The aim is to find, among 9 crystals of space group P-62m, a crystal whose maximum zone-centre phonon frequency without LO shift comes to 224.5 cm⁻¹ within 7.0 cm⁻¹. The maximum zone-centre phonon frequency without LO shift of one candidate at a time is calculated with MACE-MPA-0 in MACE. Earlier calculations give the bulk modulus of each candidate, and these values are listed in the following table.

```
candidate    bulk modulus (GPa)
Ga2Ni6B                   171.3
VGaP                      115.8
ScPdSi                    121.8
GaFe6Ge2                  153.5
Al2Ir                     183.3
ThCdIr                    115.0
Ni6Si2Ge                  193.2
Zr3Al3Cu2Pd               111.8
CaAlCd                     40.2
```

Since earlier results for crystals of space group P-62m show that those with a higher bulk modulus mostly also have a higher maximum zone-centre phonon frequency without LO shift, the bulk modulus served as a guide in choosing the next candidate. Calculating Al2Ir first yields a maximum zone-centre phonon frequency without LO shift of 398.6 cm⁻¹. Since the value lies above the target, the search moves to a lower bulk modulus and takes Zr3Al3Cu2Pd (111.8 GPa), which yields 296.8 cm⁻¹. The result is too high. A crystal with a lower bulk modulus is chosen next, namely CaAlCd, with 40.2 GPa, and the calculation gives 221.6 cm⁻¹. This crystal is therefore the one the search was looking for, found after three runs.